The question here is at which pressure the density of NbC (rock salt) reaches 7.90 g/cm³, to within 0.01 g/cm³. We answer it with PET-OMAD-S calculations in UPET 0.3.1. Any answer must be taken from the settings that can actually be run, which are 0, 2, 4 and 6 GPa.

The search begins with a run at 6 GPa, giving 8.07 g/cm³. The current value is too high. It is known that pressure raises the density, so 2 GPa is the sensible next step. The run at 2 GPa gives 7.96 g/cm³. The linear estimate based on the last two results is about -0.2 GPa, so the next run is at 0 GPa, the nearest available setting. It gives 7.90 g/cm³. The result lies within the tolerance, which ends the search after three runs.